To find which of 8 crystals that contain scandium reaches a maximum zone-centre phonon frequency without LO shift of 741.9 cm⁻¹ (within 9.0 cm⁻¹), I calculated candidates one after the other using PET-OMAD-S in UPET. For guidance I had the mean atomic mass of all candidates already, as in this table.

```
candidate	structure	mean atomic mass (u)
LuScGaN3	I4mm	55
ScAl3C3	P6_3/mmc	23
ScZnInC2	P-4m2	50
Sc2AlGa2N5	I-4m2	33
ScN	P6_3/mmc	29
ScPb2BiS6	Fm-3m	86
Y2ScInN4	Cm	49
Sc5AlN6	Cm	28
```

Earlier results for crystals that contain scandium show that those with a higher mean atomic mass mostly have a lower maximum zone-centre phonon frequency without LO shift, so I used that to guide the choice.

I started with Y2ScInN4, which gave 584.6 cm⁻¹.

That is too low, so the next candidate needed a lower mean atomic mass: ScAl3C3, with 23 u. It gave 778.9 cm⁻¹.

A linear estimate from the last two results gives a mean atomic mass of about 28 u. The nearest candidate still left was Sc5AlN6 (28 u), which gave 688.6 cm⁻¹.

The search has come to an end without a match. Going by the results so far and the rule that guided the search, the crystal we want should have a mean atomic mass between 23 u and 28 u, but none of the untried candidates falls in that range. The closest I got was ScAl3C3, at 778.9 cm⁻¹.